# Screening films that contain gallium by minimum direct gap

We want to find, among 9 films that contain gallium, one with a minimum direct gap of 0.94 eV give or take 0.05 eV. Each candidate is calculated in turn using VASP 6.6.1 with PBE.

From earlier calculations, the mean nearest-neighbour distance of every candidate is already known:

\begin{tabular}{lrrr}
\hline
candidate & crystal structure & film & mean nearest-neighbour distance (Å) \\
\hline
Al2GaSb2As(11-20) & P3m1 & 6.4 Å & 2.5779 \\
Ga2O3(0001) & R-3c & 9.1 Å & 1.8996 \\
Al3Ga2Sb2As3(010) & Cm & 4.2 Å & 2.4766 \\
Ga2SbP(100) & Pmn2\_1 & 6.2 Å & 2.4403 \\
Ga2In3Sb4As(11-20) & R3m & 4.5 Å & 2.6637 \\
GaP(11-20) & R-3m & 3.9 Å & 2.2638 \\
GaSb(110) & zinc blende & 8.8 Å & 2.6797 \\
Ga3AsP2(11-20) & P3m1 & 3.9 Å & 2.3348 \\
AlGa2P3(11-20) & P3m1 & 3.9 Å & 2.3033 \\
\hline
\end{tabular}

Earlier results for films that contain gallium show that those with a larger mean nearest-neighbour distance mostly have a smaller minimum direct gap. This guides which candidate to try next.

For Al2GaSb2As(11-20), the first candidate, we get 0.32 eV. The result is below the target. Next is Ga2SbP(100), whose mean nearest-neighbour distance is smaller at 2.4403 Å, and it comes out at 0.96 eV. Since the value is within the tolerance, this is the crystal the search was meant to find.